Task: find the pressure at which the Fermi velocity of ZnNi2Ge (Heusler) reaches 7.100 ×10⁵ m/s, within 0.010 ×10⁵ m/s. Each run calculates the Fermi velocity with r2SCAN in the unnamed code. Each run must use one of the following settings: 0, 1.5, 3 and 6 GPa.

A first run at 3 GPa yields 6.980 ×10⁵ m/s. To find the direction from a result that is too low, a second run is made at 0 GPa, giving 6.852 ×10⁵ m/s. A straight line through the last two runs reaches the target at about 5.8 GPa. The nearest available setting, 6 GPa, gives 7.097 ×10⁵ m/s. The result lies within the tolerance of the target, and the search stops after three runs.